### Finding the biaxial strain in the (100) plane that gives Fe4CoNi3 (P4mm) a chosen maximum atomic spin moment

At what biaxial strain in the (100) plane does the maximum atomic spin moment of Fe4CoNi3 (P4mm) come to 2.42 μB, within 0.01 μB? I answered this with PBEsol calculations in VASP 6.6.1. Because the available runs cover just -1.2, 0, +1.2 and +2.4 %, the question can only be answered to the resolution of these settings.

At 0 %, the first calculation gives 2.45 μB. Since this is too high and a single run gives no direction, a second run followed at +2.4 %, giving 2.54 μB. A linear estimate based on the last two runs gives about -0.8 %. The nearest available setting is -1.2 %, and there the result is 2.41 μB. Since this is within the tolerance, the search stopped at this point, having taken three runs.